The task is to find the biaxial strain in the (001) plane giving IrRuO4 (P2_1/c) a density of 10.59 g/cm³, to within 0.03 g/cm³. Runs are done with PBEsol in VASP. Runs are possible only at -4.5, -3, -1.5 and 0 %.

Run 1 at −4.5 % gives 10.92 g/cm³. It is known that stretching a crystal usually lowers its density. With the value too high, the next setting is −3 %, and it gives 10.76 g/cm³. A straight line through the last two results meets the target at about −1.4 %, so we run at the nearest available setting, −1.5 %, and get 10.59 g/cm³. This is close enough to the target, and the search ends after three runs.